The aim is to find, among 10 crystals that contain germanium, a crystal whose effective electron mass is 0.32 mₑ to within 0.01 mₑ. Each candidate is calculated in turn with r2SCAN using VASP 6.6.1.

Earlier calculations already give the minimum direct gap for every candidate, as listed here:

| candidate | structure | minimum direct gap (eV) |
|---|---|---|
| SiGeSnSe6 | Cc | 1.657 |
| SiGeSn2O8 | R3m | 3.226 |
| Ga2GeS | I-42d | 1.148 |
| Si5Ge6Sn | Pm | 0.544 |
| ZnGe3O7 | C2 | 2.949 |
| GeSnO4 | Pnc2 | 2.167 |
| GeBi2Te2S2 | Cm | 0.448 |
| NaGeI3 | cubic perovskite | 0.372 |
| HfGe5N8 | I-4 | 1.883 |
| SiGeSnS6 | Cc | 2.323 |

For crystals that contain germanium, earlier results show that the effective electron mass is mostly larger where the minimum direct gap is larger, so the search follows that trend. First up is NaGeI3, with a result of 0.07 mₑ. The result is too low, so a crystal whose minimum direct gap is larger comes next. That is SiGeSnS6 (2.323 eV), which gives 0.63 mₑ. The last two results, joined by a straight line, suggest a minimum direct gap of about 1.243 eV. That makes Ga2GeS the next choice, with 1.148 eV, and it returns 0.08 mₑ. A straight line through the last two results puts the target at a minimum direct gap of about 1.661 eV. Of the remaining candidates, SiGeSnSe6 comes closest at 1.657 eV, and it gives 0.39 mₑ. Going by the results so far and the rule that guided the search, the crystal we want should have a minimum direct gap somewhere between 1.148 eV and 1.657 eV, but none of the candidates still untried falls in that range. The closest result came from SiGeSnSe6, at 0.39 mₑ, so this is where the search ends after four runs.